We searched 13 crystals that contain antimony for one with a band gap of 1.786 eV, within 0.080 eV, computing the band gap of each candidate in turn with HSEsol in VASP 6.6.1. All structures were relaxed with PBE before these calculations. The table gives the known mean atomic mass of every candidate.

| candidate | mean atomic mass (u) |
|---|---|
| Al12SbAs9P2 (Pm) | 49.2 |
| Al3SbAs2 (I-4m2) | 58.8 |
| Al5InSb6 (P31m) | 81.7 |
| InBSbAs (Pmm2) | 80.6 |
| AlGa2SbAs2 (Imm2) | 73.0 |
| SbAs (R3m) | 98.3 |
| Sb2AsN (P-4m2) | 83.1 |
| ScSbO4 (Cmmm) | 38.5 |
| Al3InSb2P2 (Cm) | 62.7 |
| Ga7Sb3AsP3 (R3) | 72.9 |
| InSb (wurtzite) | 118.3 |
| GeBiSbTe4 (P2/m) | 130.5 |
| CdSb (wurtzite) | 117.1 |

Among crystals that contain antimony, a higher mean atomic mass has mostly gone with a smaller band gap in earlier results, and this guides which candidate to try.

For Al5InSb6, the first candidate, the band gap is 1.394 eV. This is too low, so we turned to a crystal with a lower mean atomic mass: Ga7Sb3AsP3, whose mean atomic mass is 72.9 u, gives 1.185 eV. With Ga7Sb3AsP3 the value moved the wrong way, so the mean atomic mass is not the only factor at work, and we carried on with the remaining candidates. Since the result is too low, we chose Al3SbAs2, whose mean atomic mass is lower at 58.8 u, and obtained 1.811 eV. This is within the tolerance, so the crystal sought has been found after three runs.